Goal: a transverse speed of sound of 3.40 km/s (tolerance 0.07 km/s) among 11 crystals of two elements. Method: GFN1-xTB in tblite, one candidate per run. The table below gives the volume per atom of each candidate, taken from earlier calculations.

```
candidate,structure,volume per atom (Å³)
GeSn,Pmma,28.301
BP,wurtzite,11.982
SiGe,rock salt,18.373
InP,R-3m,27.667
Ge7Sn3,Imm2,26.486
RhRu11,Amm2,14.083
Ge7Sn5,R3,27.022
Ge3Sn,Cm,26.125
Ge7C,P-43m,21.260
V4C3,Cmmm,9.701
SiSn,zinc blende,27.457
```

Among crystals of two elements, earlier results indicate that a larger volume per atom usually comes with a lower transverse speed of sound. This tells me which candidate to try.

Starting candidate: Ge7C, result 2.68 km/s. To bring the value up, I picked SiGe, with a smaller volume per atom (18.373 Å³), and got 3.05 km/s. By a linear estimate from the last two results, the target corresponds to a volume per atom near 15.642 Å³. The closest candidate left is RhRu11, at 14.083 Å³. It gave 3.35 km/s. This is the crystal the search was meant to find, and no further candidates need checking.